### Screening crystals with the wurtzite structure by lattice parameter c

Among 12 crystals with the wurtzite structure, one with a lattice parameter c of 7.368 Å is sought, within 0.100 Å. The lattice parameter c comes from PET-OMAD-S runs in UPET 0.3.1, one candidate after the other. The mean atomic mass of each candidate is already known:

```
candidate  mean atomic mass (u)
NiSe                      68.83
AgI                      117.39
LuSe                     126.97
InSi                      71.45
SnC                       65.36
BP                        20.89
SiSn                      73.40
MgTe                      75.95
CuSe                      71.26
CuH                       32.28
WAs                      129.38
InN                       64.41
```

In earlier results for crystals with the wurtzite structure, mean atomic mass and lattice parameter c mostly rise together. A candidate with a higher mean atomic mass is therefore expected to have a larger lattice parameter c.

Starting with SiSn gives 6.961 Å.

Below the target. MgTe has a higher mean atomic mass, 75.95 u, and gives 7.410 Å.

MgTe meets the target with 7.410 Å, after two runs.